Among 8 films that contain zinc, which reaches an ionisation energy of 4.562 eV to within 0.040 eV? Calculations with SIESTA at the RPBE level, one crystal at a time, decide it. Prior to these runs, each structure was relaxed with PBE. From earlier calculations, the candidates have the following band gaps:

```
candidate,crystal structure,film,band gap (eV)
Mg2Zn2HgTe5(11-20),R3m,4.5 Å,2.51
ZnS(11-20),P6_3mc,7.7 Å,3.06
Mg2ZnCdS4(11-20),P3m1,8.1 Å,2.88
MgZn4Te5(11-20),R3m,8.8 Å,2.21
Zn5Se2S3(11-20),R3m,3.9 Å,3.35
ZnSiN2(11-20),P3m1,6.2 Å,1.39
Mg2ZnHgTe4(11-20),R3m,4.6 Å,2.50
La2ZnP2Te(11-20),P-6m2,4.6 Å,1.29
```

Earlier results for films that contain zinc show that those with a larger band gap mostly have a higher ionisation energy, which guides the choice.

Starting with ZnS(11-20), the ionisation energy comes out as 6.198 eV.

Too high. Next is La2ZnP2Te(11-20), with the smaller band gap of 1.29 eV, giving 4.584 eV.

The result is within tolerance, so this is the crystal sought, and the search ends after two runs.